Our task is to find the share of Al replaced by Ga at which AlN (zinc blende) has a lattice parameter a of 4.47 Å, within 0.01 Å. Calculations with SevenNet-l3i5, run in SevenNet 0.13.0, will answer it. Only the settings 0, 25, 50, 87.5 and 100 % are open to calculation, and no values in between can be tried.

Our first calculation is made at 87.5 %. It gives 4.53 Å. We are above the target, and one run cannot show the way. A second run, at 100 %, gives 4.55 Å. By a straight-line estimate from the two latest runs, we need about 50 %. The closest setting is 50 %, which gives 4.47 Å. The search is finished, since this value is close enough to 4.47 Å. It took three runs.